The question addressed is which of 9 crystals that contain arsenic has a bulk modulus of 69.7 GPa, within 1.0 GPa. The bulk modulus is calculated one candidate at a time with PBE in VASP.

The following table lists the volume per atom of the candidates, taken from earlier calculations.

| candidate | structure | volume per atom (Å³) |
|---|---|---|
| InTlAs2 | P-4m2 | 30.9 |
| Al3In2SbAs4 | R3m | 27.2 |
| Li2BiAsO6 | R3 | 11.5 |
| Ca2As | I4/mmm | 27.7 |
| Al3Ga3Sb3AsP2 | P31m | 25.6 |
| In4AsP2N | R3m | 24.5 |
| AlGa3SbAs2P | Cm | 24.4 |
| Al2GaAsN2 | Imm2 | 14.1 |
| ScSn3As4 | Pm-3m | 23.7 |

Earlier results for crystals that contain arsenic show that those with a larger volume per atom mostly have a lower bulk modulus. This trend is used to guide the choice of candidates.

A first calculation was made for Al3In2SbAs4, giving 54.8 GPa. The value is too low. The search moves to a smaller volume per atom. For ScSn3As4, with 23.7 Å³, the result is 69.8 GPa. The target of 69.7 GPa is met by this crystal, so the search is ended here.